Biaxial strain in the (001) plane required for a specified strain normal to the plane in CoNiPdPt (Pm)

Target: a strain normal to the plane of -0.771 % for CoNiPdPt (Pm), tolerance 0.200 %. Variable: biaxial strain in the (001) plane. Calculations: EAM in LAMMPS. Only the settings -1, -0.5, +0.5 and +1 % can be run.

Run 1 at -0.5 %: 0.821 %. A crystal that is stretched in a plane usually gets thinner across it. With the value too high, this points to +1 % as the next setting. Result: -1.620 %. By a linear estimate, the target lies at about +0.48 %. Running at the nearest available setting, +0.5 %, gives -0.796 %. The target of -0.771 % is met within tolerance, and the search stops here.